At what biaxial strain in the (001) plane does the mean nearest-neighbour distance of LiSbSe2 (Cm) come to 2.610 Å, within 0.001 Å? To find out, we ran LDA calculations in VASP 6.6.1 at several settings. The settings open to us are -3, -1.5, 0, +1.5 and +3 %, and no runs are possible in between.

Starting from -1.5 %, the result is 2.612 Å.

Our current value is too high. Physics points the way here: stretching a crystal usually moves its atoms apart. Following that, we moved to -3 % and obtained 2.606 Å.

The search ends without a setting that meets the tolerance. The target of 2.610 Å lies between the results for the neighbouring settings -3 % and -1.5 %, but neither comes close enough. The nearer of the two is -1.5 %, with 2.612 Å, and a straight line between the two results reaches the target at about -2.0 %.